Goal: a maximum zone-centre phonon frequency without LO shift of 562 cm⁻¹, within 20 cm⁻¹, among 10 crystals of two elements. Candidates are calculated singly with MS2 in VASP 6.6.1. From earlier calculations, the candidates have the following bulk moduli:

\begin{tabular}{lrr}
\hline
candidate & structure & bulk modulus (GPa) \\
\hline
GePb & zinc blende & 43.0 \\
GaN & wurtzite & 189.3 \\
InAs & zinc blende & 55.8 \\
InSb & zinc blende & 42.7 \\
InN & wurtzite & 142.4 \\
InN & rock salt & 167.1 \\
ScN & rock salt & 220.4 \\
HfN & rock salt & 294.8 \\
TaC & rock salt & 348.0 \\
SiPb & zinc blende & 48.4 \\
\hline
\end{tabular}

Earlier results for crystals of two elements show that those with a higher bulk modulus mostly have a higher maximum zone-centre phonon frequency without LO shift. This guides the choice of the next candidate.

First comes InSb, whose maximum zone-centre phonon frequency without LO shift is 172 cm⁻¹.

The value falls short of the target. A crystal with a higher bulk modulus is next, HfN with 294.8 GPa, and it gives 510 cm⁻¹.

A straight line through the last two points reaches the target at a bulk modulus near 333.6 GPa. Closest among the rest is TaC, with 348.0 GPa, giving 559 cm⁻¹.

The match is within the tolerance, so the search over crystals is complete.